# Reaching a set volume per atom in CoIr3Ru2 (Amm2) by varying the strain along [100] under uniaxial stress

Goal: find the strain along [100] under uniaxial stress at which CoIr3Ru2 (Amm2) has a volume per atom of 13.81 Å³ (±0.01 Å³). All runs used SevenNet-0 in SevenNet. Runs are only available at -2, -1, 0, +1 and +2 %.

I started at 0 % and got 13.86 Å³.
The value is too high, and since stretching a crystal usually gives it more volume, the next run uses −1 %. It gives 13.84 Å³.
A linear estimate from the last two runs points to about −2.5 %, so I ran the nearest setting, −2 %: 13.81 Å³.
That meets the target: −2 % gives 13.81 Å³, against 13.81 Å³, after three runs.